Calculations with PBEsol in VASP 6.6.1 were run to find the biaxial strain in the (001) plane that brings the volume per atom of Al8Ni5Cu2Ir (Cmmm) to 12.57 Å³, within 0.02 Å³. At present, runs can be set up at -1, 0, +1 and +2 % only.

With the first setting, 0 %, the value is 12.26 Å³. It is known that stretching a crystal usually gives it more volume. As the current value is too low, the next setting is +1 %, and it gives 12.42 Å³. The last two runs, joined by a straight line, point to about +1.9 %. Taking the nearest setting, +2 %, gives 12.57 Å³. That is close enough to 12.57 Å³, so the search stops after three runs.